**Selecting a crystal from crystals that contain copper by its volume per atom**

In this section I try to find which of 10 crystals that contain copper has a volume per atom of 12.625 Å³ to within 0.300 Å³, calculating the volume per atom of one candidate after another with PET-OMat-S in UPET 0.3.1.

The mean atomic mass of every candidate is already known and is listed in the table below.

```
candidate  structure  mean atomic mass (u)
Al2Cu3          C2/m                  48.9
Ni2Cu3          C2/m                  61.6
Al6Cu2Pt       P-3m1                  53.8
TiCuSn2O6         R3                  44.5
YZrCu2Ru2       P3m1                  84.9
TiCuS2         P-3m1                  43.9
CuO2           Fd-3m                  31.8
LiCu2H6         P321                  15.6
TiTaCu2         Pmmm                  89.0
Li2NiCuO4      I-4m2                  25.0
```

Among crystals that contain copper, previous results suggest that when the mean atomic mass is higher, the volume per atom is mostly larger too, so this relation was used to select candidates. The first candidate is Al2Cu3, whose volume per atom comes out as 13.012 Å³. Because the last result is too high, TiCuSn2O6 was taken next, as its mean atomic mass of 44.5 u is lower, and the calculation gives 12.656 Å³. This is close enough to the target of 12.625 Å³, so this crystal is the one that was sought, found after two runs.